At which pressure does SiSn (wurtzite) have a minimum direct gap of 1.520 eV, within 0.008 eV? Calculations with PBE0@PBE in GPAW provide the answer. Before these calculations, the structures were relaxed with a different method, PBEsol. We cannot choose the setting freely, because runs are possible only at 0, 1, 2 and 4 GPa.

At 0 GPa, the starting point, the result is 1.361 eV. Since the first run, made at the end of the range, gave a value that was too low, every setting that could raise it lies on the same side. We take 2 GPa next and find 1.446 eV.

From a straight line through the two latest points, the target should lie near 3.7 GPa. The closest setting available, 4 GPa, yields 1.523 eV. Since this lies within the tolerance, no further runs are needed. In total the search took three runs.